### Finding the right biaxial strain in the (001) plane for a chosen minimum direct gap in Al7GaAs8 (P-4m2)

The aim is to find the biaxial strain in the (001) plane that gives Al7GaAs8 (P-4m2) a minimum direct gap of 1.751 eV, within 0.020 eV. This is worked out with a series of calculations using r2SCAN in the unnamed code. Runs are possible at 0, +1, +2 and +3 %, and at no other settings.

At +3 %, the first calculation comes out at 1.479 eV.

The opening run sat at one end of the range of settings, and its value was too low. With only one direction left to explore, we move to +1 %, which produces 1.687 eV.

Drawing a straight line through the last two results puts the target near +0.4 %. We take 0 %, the closest setting on offer, and get 1.802 eV.

No setting hits the target. The target of 1.751 eV lies between the results for 0 % and +1 %, two neighbouring settings, yet neither comes within the tolerance. The closest is 0 %, at 1.802 eV. A straight line between the two results would reach the target at about +0.4 %.